For AlInAs2 (R3m), the aim is a volume per atom of 26.01 Å³, within 0.09 Å³, and the quantity to be varied is the biaxial strain in the (0001) plane. The calculations were carried out at the r2SCAN level in VASP. Calculations are, however, available only at -2.4, -1.2, 0, +1.2 and +2.4 %, so the answer must be drawn from these settings alone.

The first run, at 0 %, gives 25.55 Å³. +2.4 % is the setting taken next. The reasoning is straightforward: the value is at present too low, and stretching a crystal usually gives it more volume. At +2.4 % the calculation gives 26.46 Å³. A linear estimate from the last two points places the target near +1.2 %, so the next run is at +1.2 %, the closest setting available. It gives 26.00 Å³. As this is within the tolerance of the target, the search is complete, having required three runs in all.